### Screening crystals of three elements for a target density

Goal: find one of 12 crystals of three elements with a density of 3.533 g/cm³, within 0.200 g/cm³. Candidates are calculated one by one with MACE-MPA-0 in MACE. The mean atomic mass is already known for each candidate:

| candidate | mean atomic mass (u) |
|---|---|
| ScBN2 (Cm) | 20.95 |
| NiAgO2 (R-3m) | 49.64 |
| SrSb2O6 (P-31m) | 47.46 |
| InAg4Bi (P-6m2) | 125.88 |
| TiTaO4 (P-4m2) | 48.80 |
| TiFeH2 (Cmmm) | 26.43 |
| LiGa2Ru (Heusler) | 61.86 |
| Mg2ZnO3 (P6_3mc) | 27.00 |
| Mo3P2C (R32) | 60.30 |
| TaMn2Al (Heusler) | 79.45 |
| In3Ru2Pb (Pmma) | 125.63 |
| CaLaMg4 (F-43m) | 46.03 |

The choice follows a trend seen in earlier results for crystals of three elements. When the mean atomic mass is higher, the density is mostly higher too. The first candidate is TaMn2Al. Its density comes out as 9.745 g/cm³. Too high. We pick a candidate with a lower mean atomic mass, TiFeH2 (26.43 u). The result is 5.921 g/cm³. Above the target, so we move to a lower mean atomic mass. ScBN2 has 20.95 u and gives 3.576 g/cm³. The search is complete. This is the crystal it was looking for.